We look for the biaxial strain in the (001) plane at which AgHgAsS3 (Cc) has a density of 5.92 g/cm³. A result within 0.01 g/cm³ of this counts as a match. All runs use r2SCAN in VASP. The settings available to us are limited to -4.5, -3, -1.5 and 0 %, so the search has to stay within these values.

As a starting point we choose 0 %, and the calculation gives 5.85 g/cm³. Let us use what we know from physics. The current value is too low, and stretching a crystal usually lowers its density. That points us toward -3 %, and the calculation gives 5.99 g/cm³. A linear estimate from the last two runs puts the target at about -1.5 %. The nearest setting we can use is -1.5 %, which gives 5.92 g/cm³. We have reached 5.92 g/cm³ within the tolerance, and the search ends here.